We wish to determine the biaxial strain in the (0001) plane for which Ti5Pt5Si2Ge3 (R3m) has a volume per atom of 17.714 Å³, allowing a tolerance of 0.020 Å³. Each trial is a calculation with SevenNet-0, carried out in SevenNet. The admissible settings for a run are -1.2, 0, +1.2 and +2.4 %. No other values can be treated.

The calculation at 0 %, our starting point, gives 17.601 Å³. We know from physics that stretching a crystal usually gives it more volume. With the present value too low, the appropriate next setting is +1.2 %, and the calculation there gives 17.715 Å³.

The result is within the tolerance, so the target of 17.714 Å³ is met and no further runs are needed. By interpolation between the runs, a value of precisely 17.714 Å³ would be expected at about +1.19 %.